The goal here is to find the pressure at which AlRu (CsCl type) has a lattice parameter a of 2.953 Å, within 0.002 Å. We answer this with PBEsol, using the unnamed plane-wave code. Calculations are available at 0, 2.5, 5 and 10 GPa and at no other settings.

We start at 0 GPa. This gives 2.976 Å. At this point the value is too high. It is known that pressure usually shortens the lattice parameters, so the search moves to 2.5 GPa. The result there is 2.965 Å. The last two runs define a straight line, which crosses the target at about 5.2 GPa. At 5 GPa, the nearest available setting, the result is 2.954 Å. Since this is close enough to 2.953 Å, the search is complete.

The table below lists all the runs described above, in the order in which they were carried out.

| pressure (GPa) | a (Å) |
|---|---|
| 0 | 2.976 |
| 2.5 | 2.965 |
| 5 | 2.954 |